At which pressure does the maximum atomic spin moment of CoNiW4 (R-3m) come to 0.504 μB? The answer is found by calculations with PBEsol in the unnamed plane-wave code. A deviation of up to 0.007 μB is accepted. Runs are possible only at the following settings: 0, 3, 6 and 9 GPa.

The search starts at 0 GPa. The result is 0.645 μB. An extreme setting was used first. Its result is too high. This leaves the settings on one side only. The workflow selects 6 GPa from them and obtains 0.558 μB. A straight line through the last two runs reaches the target at about 9.7 GPa. The nearest available setting is 9 GPa. The run at 9 GPa gives 0.505 μB. This value lies within the tolerance. The search is complete after three runs.